Picking a crystal with a set effective electron mass from crystals of three elements

The question is which of 12 crystals of three elements has an effective electron mass of 0.488 mₑ, within 0.020 mₑ. The effective electron mass is calculated with r2SCAN in GPAW, one candidate at a time. Earlier calculations give the band gap of every candidate, listed below.

| candidate | structure | band gap (eV) |
|---|---|---|
| CaMg2N2 | P-3m1 | 2.8 |
| SnSiO4 | Ima2 | 3.2 |
| RbNbN2 | R-3m | 1.1 |
| Tl3BiSe3 | R3m | 1.2 |
| Zn3CdO4 | I-42m | 0.7 |
| GeC2O6 | C222 | 5.1 |
| NaGaSe2 | I-42d | 2.4 |
| HfPbO3 | I4/m | 2.8 |
| Na2HgSe2 | I4/mmm | 1.4 |
| ScAlP2 | P3m1 | 2.0 |
| Na3SiH7 | P4/mbm | 2.9 |
| Y2MgO4 | I4/mmm | 3.6 |

Among crystals of three elements, a larger band gap mostly goes with a larger effective electron mass, at least in earlier results. That is a useful guide here.

I began with SnSiO4 and got an effective electron mass of 0.727 mₑ.

To bring the value down, ScAlP2 is next, as its band gap is smaller (2.0 eV). The result is 0.908 mₑ.

Here ScAlP2 breaks the rule of thumb, moving away from the target, so more than band gap matters. Since the result is above the target, I picked RbNbN2, with a smaller band gap of 1.1 eV, and got 0.500 mₑ.

Close enough: this is the crystal that was wanted.